**Finding the biaxial strain in the (0001) plane that gives CdH2O2 (P-3m1) a target in-plane stress**

This search asks at which biaxial strain in the (0001) plane the in-plane stress of CdH2O2 (P-3m1) reaches 0.77 GPa, within 0.10 GPa. PBE+D3(BJ) calculations in GPAW answer it. The data set contains runs at -1, -0.5, +0.5 and +1 % only.

We start at +1 % and obtain 1.41 GPa. The current value is too high, and more stretching needs more tensile stress. The search therefore continues with +0.5 %, where it finds 0.72 GPa. This lies within the tolerance, so the search stops. Between the runs, interpolation reaches exactly 0.77 GPa at roughly +0.536 %.